# Search over share of V replaced by Hf for the target volume per atom of VCo (CsCl type)

At which share of V replaced by Hf does the volume per atom of VCo (CsCl type) reach 14.29 Å³, within 0.20 Å³? We answer this with HSE06 calculations in the unnamed plane-wave code. For this question, the workflow performs runs at 0, 25, 50, 75 and 100 % and at no intermediate setting.

Starting at 0 %, the calculation gives 12.27 Å³. The first run uses a setting at the end of the available range and gives a value that is too low. Only settings on one side remain, so the next run uses 50 %, which gives 14.42 Å³. The target of 14.29 Å³ is met within the tolerance, so no further run is needed.